## The volume per atom of Ni3Cu3Sn2 (R-3m) as we varied the pressure

We used MACE with MACE-MPA-0 to work out which pressure gave Ni3Cu3Sn2 (R-3m) a volume per atom of 13.08 Å³, allowing 0.04 Å³ either way. Only the settings 0, 2.5, 5, 7.5 and 10 GPa are admissible for the calculations.

Our first try was at 0 GPa, which came out at 13.60 Å³. At this point the value was too high. We knew that pressure lowers the volume per atom, so we moved to 2.5 GPa, which gave 13.36 Å³. We drew a straight line through the last two points, which hit the target near 5.4 GPa. We ran at 5 GPa, the closest setting we had, and got 13.15 Å³.

The direction was right, but we had not gone far enough. We continued to 10 GPa, which came out at 12.79 Å³. We had the target bracketed by 5 GPa and 10 GPa, so we picked 7.5 GPa from the range between them and got 12.96 Å³. No available setting gave a result within the tolerance of the target. The two neighbours 5 GPa and 7.5 GPa straddled 13.08 Å³, and 5 GPa was the closer of them, with 13.15 Å³. A straight line through both results crossed the target near 5.9 GPa.